How to pick, from crystals of space group R3m that contain oxygen, a crystal with a chosen density

Which of 9 crystals of space group R3m that contain oxygen has a density of 4.32 g/cm³, within 0.20 g/cm³? We calculate the density with r2SCAN in the unnamed plane-wave code, one candidate at a time. We already have the mean atomic mass for all the candidates, as listed here.

\begin{tabular}{lr}
\hline
candidate & mean atomic mass (u) \\
\hline
RbKNb2O6 & 40.6 \\
RbClO3 & 33.8 \\
KClO3 & 24.5 \\
CsClO3 & 43.3 \\
PbZrO3 & 69.3 \\
InGaZnO4 & 44.8 \\
ZrHf2NbO8 & 55.8 \\
Rb2IBrO6 & 47.4 \\
MgZnO2 & 30.4 \\
\hline
\end{tabular}

Earlier results tell us something helpful about crystals of space group R3m that contain oxygen: those with a higher mean atomic mass mostly have a higher density. We let this guide the search. Our first calculation is for InGaZnO4, with a result of 6.40 g/cm³. To bring the value down toward the target, we try MgZnO2, with a lower mean atomic mass of 30.4 u. The result is 4.27 g/cm³. This lies within the tolerance, so the search ends with this crystal.